Biaxial strain in the (010) plane as a means of setting the mean nearest-neighbour distance of TiTa3Mo4 (Cmm2)

The aim here is to find the biaxial strain in the (010) plane for which TiTa3Mo4 (Cmm2) has a mean nearest-neighbour distance of 2.6989 Å, within 0.0020 Å, using PBEsol calculations in GPAW 26.7.0. Runs are limited to -0.5, 0, +0.5 and +1 %, and no intermediate settings are available.

We begin at +1 %, which gives 2.7282 Å.

So far the value is too high. It is known that stretching a crystal usually moves its atoms apart. The search therefore moves to 0 %, which gives 2.6995 Å.

The result is within the tolerance of the target value, so no further runs are needed.